Tuning the minimum direct gap of LuYCl6 (C2) by number of layers

The target is a minimum direct gap of 5.07 eV for LuYCl6 (C2), with a tolerance of 0.02 eV. We vary the number of layers and compute each setting with PBE+D3(BJ) in the unnamed plane-wave code. The setup permits runs at 1, 2, 3 and 4 layers. No intermediate or further settings enter the calculation.

Starting at 4 layers, we find 4.77 eV. With the first setting at the edge of the range and its value too low, the search has only one direction to go. It proceeds to 3 layers, which gives 4.81 eV. Since the last step helps but does not reach the target, we move on to 1 layer and find 5.08 eV. At 1 layer the value is 5.08 eV, close enough to 5.07 eV. The search takes three runs.